For Ba4CaO5 (I4/mmm), the biaxial strain in the (100) plane is adjusted until the density comes to 5.59 g/cm³, within 0.01 g/cm³. The density is calculated with PET-OMat-S+D3(BJ) in UPET. Runs are available only at -1.6, -0.8, 0, +0.8 and +1.6 %.

The first setting is +1.6 %. It gives 5.37 g/cm³. So far the result is too low. Because stretching a crystal usually lowers its density, the search moved to 0 %. That run gave 5.49 g/cm³.

From a straight line through the last two runs, the target lies at about -1.33 %. At -1.6 %, the nearest setting, the result is 5.59 g/cm³. The target of 5.59 g/cm³ is reached within the tolerance. The search ends here after three runs.

All runs are listed below in the order they were made.

\begin{tabular}{lr}
\hline
strain (\%) & density (g/cm³) \\
\hline
1.6 & 5.37 \\
0 & 5.49 \\
-1.6 & 5.59 \\
\hline
\end{tabular}